Using SevenNet with SevenNet-l3i5+D3(BJ), we search for the thickness of a film with (100) faces at which the surface energy of ZrO2 (Pca2_1) equals 1.51 J/m² to within 0.01 J/m². For this question, results are available only for 5.3, 7.9, 10.5 and 13.1 Å.

The first run, at 7.9 Å, gives 1.45 J/m². We are too low so far, but one point alone does not show the direction. A run at 13.1 Å gives 1.54 J/m².

Since the target falls between the values at 7.9 Å and 13.1 Å, the next run is at 10.5 Å, between these two settings. We obtain 1.51 J/m². Since this falls within the tolerance, the search ends after three runs.